We determine, through calculations with PBE in VASP, the strain along [001] under uniaxial stress at which the mean nearest-neighbour distance of Mn2FeGe (Ama2) equals 2.405 Å within 0.004 Å. Runs were possible at -4.5, -3, -1.5 and 0 % and at no other settings, which limits the question to these points.

The search opens with a run at 0 %, which gives 2.494 Å. The value so far was too high. Because stretching a crystal usually moves its atoms apart, the next run used -3 %, which gave 2.443 Å. The straight line through the two latest points crosses the target at about -5.2 %, and the nearest available setting, -4.5 %, yields 2.407 Å. This lies within the tolerance, so the search ends here.